At what biaxial strain in its plane does the ionisation energy of ZrSnS4 (single layer) come to 6.67 eV, within a tolerance of 0.01 eV? This is settled by calculations at the PBE level in Quantum ESPRESSO 7.5. Calculations are, however, available only at -1, -0.5, 0, +0.5 and +1 %, so the answer must be drawn from these settings alone.

The calculation at −1 % returns 6.52 eV.
At the extreme setting tried first, the value came out too low. This leaves only the settings on one side of it, and of these 0 % is the next to be tried, yielding 6.60 eV.
Taking the last two results to lie on a straight line gives an estimate of about +0.88 %, and the run is made at the nearest available setting, +1 %. It gives 6.66 eV.
This falls within the tolerance, and the search concludes after three runs.